Which strain along [001] under uniaxial stress brings the density of GdCo2Si2 (I4/mmm) to a set value?

The task is to find the strain along [001] under uniaxial stress at which GdCo2Si2 (I4/mmm) has a density of 7.280 g/cm³, within 0.007 g/cm³. Calculations with MACE-MPA-0 in MACE provide the answer. For this task, you pick your runs from -2.4, -1.2, 0, +1.2 and +2.4 % and from nothing else.

Run one uses +1.2 % and returns 7.312 g/cm³. The current value is too high. From physics we know that stretching a crystal usually lowers its density, so +2.4 % is the sensible next choice. It yields 7.276 g/cm³.

That meets the target within the tolerance. The search ends here, after two runs. An interpolation between the runs puts exactly 7.280 g/cm³ at about +2.27 %.